### The biaxial strain in the (0001) plane at which W3MoTe4S4 (P3m1) attains a prescribed in-plane stress

Calculations with rev-vdW-DF2, carried out in VASP, are used to find the biaxial strain in the (0001) plane at which W3MoTe4S4 (P3m1) has an in-plane stress of -2.40 GPa, to within 0.40 GPa. At settings other than -2, -1, +1 and +2 %, no runs could be done.

The calculation at +1 % serves as a starting point and gives 1.95 GPa.
The current result is too high, and more stretching needs more tensile stress. This fixes the side on which the next setting is chosen. At -1 % the calculation gives -2.22 GPa.
With this value the tolerance is met, and the search is complete.